The thickness of a film with (0001) faces at which Al2O3 (R-3c) reaches a target mean nearest-neighbour distance

Which thickness of a film with (0001) faces yields a mean nearest-neighbour distance of 1.804 Å (within 0.003 Å) for Al2O3 (R-3c)? We answer with PBEsol calculations in GPAW. The set of possible settings consists of 4.3, 6.5, 8.7 and 10.8 Å and nothing in between.

A first run at 10.8 Å returns 1.816 Å. The run at the extreme setting returns a value above the target. This leaves settings on one side only, and the next candidate there is 6.5 Å. It yields 1.790 Å. The target lies between the results at 6.5 Å and 10.8 Å, so we run at 8.7 Å, between them. It gives 1.804 Å. We accept this result, since it falls within the tolerance around the target 1.804 Å. The search ends after three runs.